Among 12 crystals that contain manganese, we want one whose Debye temperature comes to 333.19 K, within 10.00 K. The calculations use PET-OMat-S in UPET, one candidate at a time. Each candidate's volume per atom is known from earlier calculations, as shown in this table:

| candidate | structure | volume per atom (Å³) |
|---|---|---|
| MnNi2Pt3 | P2/m | 13.34 |
| MnFe2Co3P3 | Amm2 | 11.03 |
| Mn2GaCo4Si | P4/mmm | 11.43 |
| Mn4Co3Pd | P4/mmm | 12.51 |
| MnCrFe8Si2B4 | I4/m | 9.77 |
| MnAlInNi | P4/mmm | 14.41 |
| MnIr5 | Cmmm | 14.13 |
| Mn6GaSn | P-6m2 | 13.23 |
| MnFe2CoB4 | Pm | 8.02 |
| MnNi2Sb | Pm-3m | 14.37 |
| MnFeCo2Ni2Pt2 | P4mm | 12.49 |
| LaMnRuSi2 | I-4m2 | 17.64 |

Here is a helpful pattern from earlier results: among crystals that contain manganese, the Debye temperature mostly falls as the volume per atom rises. So we let the volume per atom guide our choice.

We start with MnNi2Sb. Its Debye temperature comes out as 244.30 K. We are below the target, which points to a smaller volume per atom. The next candidate is Mn4Co3Pd, with a volume per atom of 12.51 Å³, and it gives 432.23 K. Following a straight line through the two latest results, we want a volume per atom near 13.49 Å³. MnNi2Pt3, with 13.34 Å³, is the closest one left. It gives 335.96 K. So this is the crystal we were looking for, and the search stops here after three runs.